The aim is to establish the shear strain between [100] and [001] for which the mean nearest-neighbour distance of Mn2FePd3 (Cmmm) lies within 0.003 Å of 2.615 Å. To this end, runs at several settings were made with PBEsol in VASP. The available settings are restricted to 0, +1.8, +3.6 and +5.4 %, and no intermediate values can be computed.

A first calculation at 0 % yields 2.643 Å. The first run used a setting at one end of the available range, and its result was too high. Only settings on one side therefore remain, and the next run uses +1.8 %, which gives 2.636 Å. Although the change moved toward the target, it fell short, so the search proceeds further, to +5.4 %. The result there is 2.592 Å. On a linear estimate from the preceding two runs, the target should be met near +3.5 %. The next run is at +3.6 %, the nearest setting available, and gives 2.616 Å. This result agrees with the target of 2.615 Å within the tolerance, and the search ends after four runs.